Using G0W0@PBE in ABINIT, we calculate the band gap of 12 crystals of two elements, one at a time, until we find one at 6.064 eV within 0.400 eV. The structures used here come from an earlier relaxation with r2SCAN+rVV10.

The table below lists the mean atomic mass of each candidate, which is already known.

| candidate | mean atomic mass (u) |
|---|---|
| PbS (P6_3/mmc) | 119.63 |
| PbS (rock salt) | 119.63 |
| BN (P-6m2) | 12.41 |
| BN (NiAs type) | 12.41 |
| CO2 (Cmce) | 14.67 |
| MoTe2 (P6_3/mmc) | 117.05 |
| CO2 (Pa-3) | 14.67 |
| MoSe2 (P6_3/mmc) | 84.63 |
| CO2 (Pbcn) | 14.67 |
| GeSe (Pnma) | 75.80 |
| BN (zinc blende) | 12.41 |
| GeS (Pnma) | 52.34 |

For crystals of two elements, earlier results point to an opposite trend: a higher mean atomic mass mostly means a smaller band gap. That trend guides our choice.

The first candidate is GeS, and its band gap comes out at 1.651 eV.

That is too low, so next we take a crystal with a lower mean atomic mass: BN (P-6m2), whose mean atomic mass is 12.41 u. It gives 5.791 eV.

So this crystal is the one we were searching for, and we can stop here.